For 9 crystals of space group Im-3m, the aim is to find one with a mean nearest-neighbour distance of 2.62 Å (tolerance 0.02 Å). The mean nearest-neighbour distance was obtained one candidate at a time, using MACE-MPA-0 in MACE.

The following table lists the mean atomic mass of the candidates, which is known beforehand.

```
candidate     mean atomic mass (u)
Ca3Cu8                       57.15
Mn5Co3                       56.44
Ti12AlIn3N4                  50.09
Ca3Ag8                       89.38
Fe4Co3Ni                     57.36
Cs4GePb3Br12                109.24
CoRu7                        95.80
Rb3KCd4Cl12                  58.53
Ca3Au8                      154.18
```

The choice was guided by a trend seen in earlier results for crystals of space group Im-3m: a higher mean atomic mass mostly comes with a larger mean nearest-neighbour distance.

The search begins with Cs4GePb3Br12. Its mean nearest-neighbour distance comes out as 3.17 Å. To bring the result down, Ti12AlIn3N4 was tried, having a lower mean atomic mass of 50.09 u. It gives 2.27 Å. To bring the result up, CoRu7 was tried, having a higher mean atomic mass of 95.80 u. It gives 2.63 Å. The result lies within tolerance, so this is the crystal being searched for.